Screening crystals of space group Imm2 that contain carbon for a target density of states near the Fermi level

Which of 12 crystals of space group Imm2 that contain carbon has a density of states near the Fermi level of 0.283 states/eV per atom, within 0.020 states/eV per atom? We calculate the density of states near the Fermi level one candidate at a time with PBE in CP2K. Values of the volume per atom from earlier calculations are available for all candidates and appear in the table that follows.

| candidate | volume per atom (Å³) |
|---|---|
| Ge5C | 19.59 |
| NbSi4SnC4 | 13.53 |
| VSi4SnC4 | 13.39 |
| Ti2VCN2 | 9.45 |
| TaSi2C3 | 11.63 |
| MoSi2C3 | 11.32 |
| TaSi2Ge2C | 18.08 |
| Cd2ReC2 | 19.41 |
| Nb2CN | 11.36 |
| Ti2CN | 10.34 |
| HfTi2CN2 | 10.53 |
| Si4GeSnC4 | 13.16 |

For crystals of space group Imm2 that contain carbon, earlier results indicate that the density of states near the Fermi level is mostly lower where the volume per atom is larger, and the search made use of this.

The first calculation, for Si4GeSnC4, yields 0.095 states/eV per atom. Since the result lies below the target, we turn to a crystal with a smaller volume per atom, namely Ti2VCN2 (9.45 Å³), which yields 0.470 states/eV per atom. From the last two results, a linear estimate suggests a volume per atom of about 11.30 Å³. Among the remaining crystals, MoSi2C3 (11.32 Å³) lies nearest and gives 0.455 states/eV per atom. The value exceeds the target, so the next candidate has a larger volume per atom. This is TaSi2C3, with 11.63 Å³, and it gives 0.354 states/eV per atom. Taken together, the results so far and the rule that guided the search place the wanted crystal at a volume per atom between 11.63 Å³ and 13.16 Å³, yet none of the candidates still untried falls in that interval. The closest result came from TaSi2C3, at 0.354 states/eV per atom, and the search ends here after four runs.